Al2GaAs2P (P3m1): vary pressure until the mean nearest-neighbour distance is 2.390 Å (tolerance 0.001 Å). Calculated with GFN1-xTB using tblite. Runs are available only at 0, 0.5, 1 and 2 GPa.

Initial setting 0 GPa, result 2.412 Å. Value so far is too high. Since pressure usually brings the atoms closer together, the next setting is 0.5 GPa, which gives 2.406 Å.

Estimate by straight line: 1.83 GPa. Next run at 2 GPa: 2.390 Å. This is within the tolerance around the target of 2.390 Å, so the search ends here after three runs.